Finding the pressure at which SiGeSnS6 (Cc) attains a target lattice parameter c

At what pressure does the lattice parameter c of SiGeSnS6 (Cc) come to 5.79 Å, within 0.01 Å? Calculations with PBE in VASP provide the answer. Only a fixed set of settings could be run, namely 0, 1, 2 and 3 GPa.

At 2 GPa, the first calculation yielded 5.84 Å.

The last result was too high, and because pressure usually shortens the lattice parameters, the following run used 3 GPa. It returned 5.79 Å. The result meets the target of 5.79 Å within the tolerance, which ended the search after two runs.